LDA calculations in VASP are run on 12 crystals that contain lithium, one at a time, until one shows a transverse speed of sound of 2.299 km/s within 0.200 km/s.

The mean atomic mass of each candidate is already known:

\begin{tabular}{lrr}
\hline
candidate & structure & mean atomic mass (u) \\
\hline
Na5Li3Te4 & P-43m & 53.85 \\
LiCl & rock salt & 21.20 \\
LiTaO2 & P6\_3/mmc & 54.97 \\
CaLiBi & half-Heusler & 85.33 \\
LiTaO3 & cubic perovskite & 47.18 \\
LiZnN & half-Heusler & 28.78 \\
BaCaLi2H6 & Fm-3m & 19.73 \\
LiH & rock salt & 3.97 \\
Li2NbBiO6 & R3 & 41.18 \\
Li3PSe2S2 & Fmm2 & 34.23 \\
Li2O & antifluorite & 9.96 \\
LiAlAg2 & Heusler & 62.42 \\
\hline
\end{tabular}

Earlier calculations on crystals that contain lithium show mean atomic masses and transverse speeds of sound mostly moving in opposite directions: a higher mean atomic mass tends to come with a lower transverse speed of sound. The search relies on this.

The first calculation, for LiZnN, gives a transverse speed of sound of 4.420 km/s.

The value is too high. Moving to a higher mean atomic mass, we take LiTaO2, whose mean atomic mass is 54.97 u, and obtain 3.501 km/s.

The result lies above the target. A crystal with a higher mean atomic mass comes next, LiAlAg2 (62.42 u), and gives 2.368 km/s.

That matches the target of 2.299 km/s, and the search among the crystals stops here.